This section searches 8 point defects in crystals that contain germanium for one with a substitution energy of 6.422 eV, to within 0.050 eV. Candidates are calculated one at a time with PBE in GPAW. The following table collects the change in volume per atom of every candidate, taken from earlier calculations.

```
candidate,crystal structure,defect,change in volume (%)
WMoSi2Ge2,P4mm,"Nb-doped, cell of 24 atoms",0.858
Si4Ge3C,P-43m,"In-doped, cell of 32 atoms",1.893
Si3Ge5,P-43m,"As-doped, cell of 32 atoms",1.298
GeSn,P3m1,"Sb-doped, cell of 24 atoms",2.438
SiGe6Sn,P3m1,"Al-doped, cell of 32 atoms",0.305
GeO2,P4_2/mnm,"P-doped, cell of 24 atoms",8.425
MoSiGe,I4mm,"Sn-doped, cell of 27 atoms",1.811
W3Si5Ge,Fmm2,"As-doped, cell of 27 atoms",0.969
```

Among point defects in crystals that contain germanium, earlier results show that those with a larger change in volume per atom mostly also have a higher substitution energy. This trend guided the choice of candidates. For In-doped Si4Ge3C, the first candidate, the substitution energy is 0.657 eV. With the result too low, P-doped GeO2 is chosen next for its larger change in volume per atom of 8.425 %. It gives 6.441 eV. This value meets the target within the tolerance, so this crystal is the one being looked for.